**Search among crystals that contain aluminium for a target elastic constant C11**

One candidate at a time, the elastic constant C11 of 12 crystals that contain aluminium is calculated with PET-MAD-S 1.6 in UPET until one comes to 93.30 GPa, within 10.00 GPa. Candidates and their formation energy, from prior calculations:

```
candidate           formation energy (eV/atom)
AlTlAs2 (P4/mmm)                        0.0550
AlGa4InAs6 (P3m1)                      -0.4337
AlGa2Sb2N (I-4m2)                       0.0791
ScAlGa2S6 (R3)                         -1.1485
Al2GaBiAs2 (I-4m2)                     -0.3042
Nb6AlIn (Pm-3)                         -0.1395
Al5Pd (I4/mcm)                         -0.3340
Mg4AlIn3 (R-3m)                        -0.0706
Al5Mo (P6_322)                         -0.2590
Sc2AlGa3N6 (P3m1)                      -1.0651
AlW2N (P6_3/mmc)                       -0.1439
TiAlN2 (P-4m2)                         -1.4634
```

Trend from earlier results, limited to crystals that contain aluminium: higher formation energy, mostly lower elastic constant C11. Candidates are picked accordingly.

Run 1 is ScAlGa2S6. Its elastic constant C11 is 149.38 GPa. Since the value is above the target, a candidate with a higher formation energy follows: Sc2AlGa3N6, at -1.0651 eV/atom. Result: 473.77 GPa. With Sc2AlGa3N6, the result went the wrong way, so the formation energy is not all that counts. The search goes on from here. To bring the value down, AlGa2Sb2N is taken next, with a higher formation energy of 0.0791 eV/atom. It gives 86.96 GPa. It matches the target of 93.30 GPa. Search complete after three runs.